# The strain along [001] under uniaxial stress needed for a chosen density in Ge2Sn2Te3Se (Cm)

Target: a density of 5.974 g/cm³ for Ge2Sn2Te3Se (Cm), with a tolerance of 0.005 g/cm³. We vary the strain along [001] under uniaxial stress and calculate each case with PBE in VASP. Only -1.5, -0.75, 0, +0.75 and +1.5 % are possible settings for a run here.

We start at 0 % and get 5.921 g/cm³.

So far the result is too low. The physics helps here: stretching a crystal usually lowers its density. Following that, we run -1.5 % and obtain 5.974 g/cm³. That is inside the tolerance. No further runs are needed.